This part looks for a crystal among 11 crystals that contain selenium whose shear modulus is 9 GPa, with a tolerance of 1 GPa. Candidates are calculated one after the other with r2SCAN, using VASP. The following table shows the volume per atom of the candidates, which is known from earlier calculations.

| candidate | structure | volume per atom (Å³) |
|---|---|---|
| Sn3PbSe3S | P4/mmm | 27.1 |
| Ca4Se3S | Pm-3m | 25.5 |
| Cd4TeSe3 | Pmm2 | 30.4 |
| In2CdSe4 | spinel | 26.8 |
| Mg2CdTe2Se | P3m1 | 31.6 |
| Cd2TeSe | Pmn2_1 | 32.0 |
| BeSe | rock salt | 14.9 |
| Mg2SeS | P-4m2 | 24.3 |
| Cd3SeS2 | Imm2 | 26.6 |
| K8Se3S | Pm-3m | 36.8 |
| Rb2Se | antifluorite | 43.5 |

Earlier results for crystals that contain selenium show that those with a larger volume per atom mostly have a lower value of the shear modulus. This was used to guide the choice of candidates. For the first candidate, Cd3SeS2, the calculated shear modulus is 16 GPa. This is too high, so the next candidate has a larger volume per atom: Cd4TeSe3, with 30.4 Å³. It gives 15 GPa. The value is too high. The next choice is therefore Cd2TeSe, which has a larger volume per atom of 32.0 Å³, and its result is 15 GPa. Since the result is above the target, a crystal with a larger volume per atom is chosen next. This is K8Se3S, whose volume per atom is 36.8 Å³, and it gives 9 GPa. This result is close enough to the target of 9 GPa, so the search ends with this crystal after four runs.